BaO (rock salt): density as a function of pressure

This entry seeks the pressure at which BaO (rock salt) has a density of 6.25 g/cm³. A deviation of 0.02 g/cm³ is accepted. The runs use LDA in Quantum ESPRESSO 7.5. Only the settings 0, 1.5, 3 and 6 GPa are available for runs.

Starting at 6 GPa gives a value of 6.65 g/cm³.

The value so far is too high. It is known that pressure raises the density. The next setting is chosen on the side this points to. That setting is 3 GPa. It gives 6.47 g/cm³.

Drawing a straight line through the last two results gives about −0.7 GPa. The closest setting available is 0 GPa. It yields 6.26 g/cm³.

This lies within the tolerance, and the search ends.